**Biaxial strain in the (0001) plane as a control on the volume per atom of TeSe (P3_221)**

We ask at which biaxial strain in the (0001) plane the volume per atom of TeSe (P3_221) reaches 28.02 Å³, within 0.04 Å³, and answer this with calculations using PET-OMat-S+D3(BJ) in UPET. We restrict the runs to -1.6, -0.8, 0, +0.8 and +1.6 %, and no intermediate settings are computed.

The first run, at 0 %, gives 28.24 Å³. The current result is too high, and stretching a crystal usually gives it more volume. The next run therefore uses -0.8 % and yields 28.01 Å³. The value now falls within the tolerance, which ends the search after two runs. Interpolation between the runs puts exactly 28.02 Å³ at about -0.765 %.